Goal: find the biaxial strain in the (0001) plane that gives Zr3Si3N8 (R3) a minimum direct gap of 2.612 eV, to within 0.020 eV. Method: PBE in Quantum ESPRESSO 7.5. The atomic positions and cells were first relaxed with PBEsol. Only -4.5, -3, -1.5 and 0 % can be used as settings.

At 0 %, the first run gives 2.500 eV.
As the first run was made at an end of the range and fell short, there is just one direction left to explore. Trying −3 % gives 2.641 eV.
The results at −3 % and 0 % bracket the target. We try −1.5 %, which lies between them. The value is 2.565 eV.
No setting meets the target. −3 % and −1.5 % are neighbours, and 2.612 eV lies between their results. Neither result is within the tolerance. The closest is −3 %, with 2.641 eV. A straight line between the two results reaches 2.612 eV at about −2.4 %.

Below are all the runs from above. They appear in the order in which they were made.

| strain (%) | minimum direct gap (eV) |
|---|---|
| 0 | 2.500 |
| −3 | 2.641 |
| −1.5 | 2.565 |